**Searching among films with (110) faces for a chosen ionisation energy**

To find which of 9 films with (110) faces reaches an ionisation energy of 5.965 eV within 0.050 eV, candidates are calculated in turn with PBEsol in the unnamed plane-wave code.

The band gap of each candidate is already known from earlier calculations and is listed in the table below.

| candidate | crystal structure | film | band gap (eV) |
|---|---|---|---|
| ZnCN2(110) | I-42d | 12.4 Å | 3.1 |
| Mg2Ge(110) | antifluorite | 13.5 Å | 0.3 |
| CdGeAs2(110) | I-42d | 12.6 Å | 0.6 |
| In2SbAs(110) | I-42d | 13.4 Å | 0.5 |
| NaPN2(110) | I-42d | 10.5 Å | 2.9 |
| CdSiBi2(110) | I-42d | 4.6 Å | 0.4 |
| Ga3AsN2(110) | Cmc2_1 | 10.3 Å | 1.2 |
| Cu4SeO(110) | P-43m | 13.2 Å | 0.4 |
| SrCl2(110) | fluorite | 7.3 Å | 4.4 |

Among films with (110) faces, a larger band gap has mostly gone together with a higher ionisation energy in earlier results, and the search uses this as a guide.

Starting with Ga3AsN2(110), we obtain 5.420 eV. Since the last result is too low, NaPN2(110) is chosen next for its larger band gap of 2.9 eV. The calculation gives 5.224 eV. The calculation for NaPN2(110) did not follow the rule of thumb, as its result lies further from the target. The band gap is thus only a rough guide, and the search proceeds. As the result falls short of the target, we turn to a crystal with a larger band gap, namely SrCl2(110) (4.4 eV), which yields 5.952 eV. This crystal meets the requirement, and the search is complete after three runs.